**A search among crystals that contain arsenic for a prescribed minimum direct gap**

The target is a minimum direct gap of 3.1 eV, within 0.1 eV, among 12 crystals that contain arsenic. The minimum direct gap is obtained for one candidate at a time from HSE06 calculations in VASP. All values refer to crystal structures that had been relaxed with PBEsol in an earlier step. The following table gives the mean atomic mass of every candidate, which is known in advance.

| candidate | structure | mean atomic mass (u) |
|---|---|---|
| Al3In3AsP5 | P3m1 | 55 |
| Al2InSb2As | I-4m2 | 81 |
| Al2InAs3 | P3m1 | 66 |
| CaAgAs | P6_3/mmc | 74 |
| Al2InAs2N | I-4m2 | 55 |
| Ga6SbAs3P2 | Cm | 69 |
| BaCaMg4As4 | P2/m | 57 |
| Ga2In3As2P3 | Imm2 | 73 |
| AlIn3As4 | Cm | 84 |
| Al5As2P3 | R3m | 38 |
| Al5GaAs6 | Pmm2 | 55 |
| Al2GaAs2P | P3m1 | 51 |

The choice is guided by earlier results for crystals that contain arsenic, in which those with a higher mean atomic mass mostly have a smaller minimum direct gap.

The first candidate is Ga2In3As2P3, whose minimum direct gap comes out as 1.2 eV.

With the value too low, Al5As2P3 is chosen next for its lower mean atomic mass of 38 u. Its result is 3.1 eV.

Having reached the target after two runs, the search ends with this crystal.